# Biaxial strain in the (111) plane as a control on the density of K2NaAlF6 (Fm-3m)

This search looks for the biaxial strain in the (111) plane that brings the density of K2NaAlF6 (Fm-3m) to 2.884 g/cm³ within 0.004 g/cm³. All runs use PBE in VASP. The available settings were limited to -0.75, 0, +0.75 and +1.5 %.

At 0 %, the first run yields 2.857 g/cm³. The value so far is too low. Since stretching a crystal usually lowers its density, the next setting is -0.75 %, which gives 2.884 g/cm³. This is within the tolerance, and the search ends after two runs.